**Screening crystals that contain silicon for a given minimum direct gap**

The aim is to find, among 14 crystals that contain silicon, one whose minimum direct gap equals 0.839 eV within 0.200 eV. Candidates are calculated one at a time with HSE03, using VASP. The calculations start from structures previously relaxed with PBE.

The mean atomic mass of each candidate is already known and is listed below.

| candidate | structure | mean atomic mass (u) |
|---|---|---|
| SiGeN2O | Cm | 28.9 |
| ZrSi2O6 | C2 | 27.0 |
| TiSiC2 | P6_3mc | 25.0 |
| Ag2SiO3 | Cmcm | 48.6 |
| TiSiO4 | F-43m | 23.3 |
| Si2GeC3 | P6_3mc | 27.5 |
| SiGe3 | R-3m | 61.5 |
| HfSiO4 | P6_3mc | 45.1 |
| HfSiC2 | P6_3mc | 57.6 |
| SiSn | Pmm2 | 73.4 |
| SiGe2 | I-4m2 | 57.8 |
| Na4SiCO6 | C2 | 19.0 |
| SnSiO4 | Cmmm | 35.1 |
| SiGe | P3m1 | 50.4 |

Earlier results for crystals that contain silicon link a higher mean atomic mass to a smaller minimum direct gap in most cases, and the candidates are chosen accordingly.

1. Ag2SiO3 is calculated first and gives a minimum direct gap of 2.139 eV.
2. This is above the target, so a crystal with a higher mean atomic mass is next: SiGe2, with 57.8 u. It gives 0.976 eV.

The search is thus complete after two runs, with this crystal as the result.